Calculations with PBE in Quantum ESPRESSO were used to find the pressure that brings the mean nearest-neighbour distance of Fe (bcc) to 2.440 Å within 0.001 Å. Within this data set, the setting takes the values 0, 2, 4, 6 and 8 GPa only.

The initial calculation at 0 GPa yields 2.456 Å. Because pressure usually brings the atoms closer together and the present value is too high, setting 4 GPa was taken next. It gave 2.440 Å. This is within the tolerance, and the search ends after two runs.